The strain along [010] under uniaxial stress that gives Rb2Se3 (Cmc2_1) a chosen volume per atom

At what strain along [010] under uniaxial stress does Rb2Se3 (Cmc2_1) have a volume per atom of 32.048 Å³, within 0.020 Å³? vdW-DF-C09 runs in SIESTA are used to find out. Runs are possible only at -2.25, -1.5, -0.75 and 0 %.

The first run, at 0 %, gives 32.147 Å³. The value so far is too high. Since stretching a crystal usually gives it more volume, the next setting is -1.5 %. It gives 31.933 Å³.

By a linear estimate, the target lies near -0.69 %. The next run uses the nearest setting, -0.75 %, and returns 32.042 Å³. Here the search ends, since the result is within the tolerance.